Biaxial strain in the (001) plane as a handle on the band gap of Mg2AlAgSe4 (I-42m)

The task is to find the biaxial strain in the (001) plane that brings the band gap of Mg2AlAgSe4 (I-42m) to 2.77 eV, within 0.01 eV, using HSE06 in VASP 6.6.1. Here the choice is fixed in advance: a run is possible at 0, +0.8, +1.6 and +2.4 % and at no other setting.

We start at 0 % and get 2.87 eV. Look at where we started: an end of the range, and the value was already too high. Only one direction is left, so we go to +0.8 %, which gives 2.82 eV. If the change were linear, the target would be at about +1.60 %. Nearest to that is +1.6 %, and the run there gives 2.77 eV. Close enough to 2.77 eV, and the search ends after three runs.